The workflow calculates the maximum zone-centre phonon frequency without LO shift of 12 crystals of space group Fm-3m, one at a time. It stops when a result lies within 20.0 cm⁻¹ of 275.4 cm⁻¹. The calculations use PBEsol in the unnamed code. The table below gives the known volume per atom of each candidate. The values are taken from earlier calculations.

```
candidate   volume per atom (Å³)
BaSrTi2O6                 12.161
La2TiFeO6                 11.868
La2TiMnO6                 11.300
Cs2LiLaBr6                34.664
Cs2LiLaF6                 17.825
Cu7Rh                     11.682
Ba2YNbO6                  14.866
Cs2LiLaCl6                29.685
Ba2TiMoO6                 12.702
InPd7                     15.049
Cs2HfI6                   42.500
Ba2ZrSnO6                 14.276
```

In earlier results for crystals of space group Fm-3m, the volume per atom and the maximum zone-centre phonon frequency without LO shift mostly move in opposite directions. Candidates with a larger volume per atom are therefore expected to have a lower maximum zone-centre phonon frequency without LO shift. This guides the choice.

Cs2LiLaF6 is calculated first. It gives 440.3 cm⁻¹. The result lies above the target. The search moves to a larger volume per atom. The next candidate is Cs2LiLaCl6, with 29.685 Å³. It yields 275.5 cm⁻¹. The target of 275.4 cm⁻¹ is met by this crystal. The search stops after two runs.